To find the pressure at which BaNi2As2 (I4/mmm) attains a lattice parameter a of 4.099 Å, within 0.003 Å, we performed a series of PBE calculations with VASP 6.6.1. Since runs are possible only at 0, 1.5, 3 and 6 GPa, the answer is restricted to these values.

An initial calculation at 0 GPa yields 4.152 Å. It is known that pressure usually shortens the lattice parameters. As the current result was too high, this pointed to 3 GPa as the next setting, and the run there gave 4.114 Å. The direction of the last step was correct, but its size was insufficient. A run further along, at 6 GPa, gives 4.097 Å. This result, 4.097 Å at 6 GPa, lies within the tolerance of the target, so the search ends after three runs.